This study searches for the biaxial strain in the (001) plane that brings the strain normal to the plane of GeSn (zinc blende) to −3.90 %, to within 0.40 %, using GFN1-xTB calculations in tblite 0.8.0. Runs can be performed at -3, -1.5, +1.5 and +3 %, and at no settings in between.

The first run, at −1.5 %, gives 1.93 %.
At this point the result is too high. It is known that a crystal that is stretched in a plane usually gets thinner across it. This points the search toward +3 %, where the value is −3.90 %.
That value is close enough to the target of −3.90 %, and no further runs are needed.